**TaNbP2 (Pmm2): biaxial strain in the (010) plane required for a given volume per atom**

At which biaxial strain in the (010) plane does the volume per atom of TaNbP2 (Pmm2) come to 15.40 Å³, within 0.01 Å³? This is determined by calculations with MACE-MPA-0 in MACE. Only -1.5, -1, -0.5 and 0 % are available as settings for the runs.

The first run, at 0 %, gives 15.50 Å³.

Status: the value is too high. It is known that stretching a crystal usually gives it more volume. Setting -0.5 % lies on the side this indicates, and its result is 15.40 Å³. This agrees with the target within tolerance, which ends the search.